# Films with (11-20) faces: selection of a crystal with a given surface energy

Among 12 films with (11-20) faces, a crystal with a surface energy of 2.188 J/m² ± 0.100 J/m² is sought. Candidates are calculated one after another using UPET at the PET-MAD-S 1.6 level. The following values of mean nearest-neighbour distance were taken from earlier calculations on the candidates.

\begin{tabular}{lrrr}
\hline
candidate & crystal structure & film & mean nearest-neighbour distance (Å) \\
\hline
NbVN2(11-20) & P-6m2 & 4.3 Å & 2.00 \\
MgZn3CdSe5(11-20) & R3m & 8.2 Å & 2.44 \\
GaAlAs2(11-20) & P3m1 & 16.0 Å & 2.44 \\
WSiC2(11-20) & P6\_3mc & 4.6 Å & 1.86 \\
GaInTe2(11-20) & R-3m & 4.2 Å & 2.80 \\
Ru(11-20) & hcp & 5.4 Å & 2.55 \\
Zr2AlC(11-20) & P6\_3/mmc & 4.9 Å & 2.34 \\
Si3GeSnC3(11-20) & P3m1 & 6.7 Å & 1.93 \\
Cd5Te2SeS2(11-20) & R3m & 8.7 Å & 2.58 \\
CaAlAs(11-20) & P3m1 & 7.9 Å & 2.64 \\
WMoN2(11-20) & P3m1 & 7.3 Å & 1.97 \\
TlAuP2(11-20) & R3m & 6.1 Å & 2.37 \\
\hline
\end{tabular}

For films with (11-20) faces, earlier results indicate that the surface energy is mostly lower where the mean nearest-neighbour distance is larger. The candidates are chosen on this basis.

1. MgZn3CdSe5(11-20) was calculated first and yielded 0.389 J/m².
2. As the last result is too low, NbVN2(11-20), with a smaller mean nearest-neighbour distance (2.00 Å), was calculated next and gave 3.195 J/m².
3. To bring the value down, the search moved to a larger mean nearest-neighbour distance: Zr2AlC(11-20), with 2.34 Å, gave 2.183 J/m².

With this result inside the tolerance, the search among the crystals was concluded after three runs.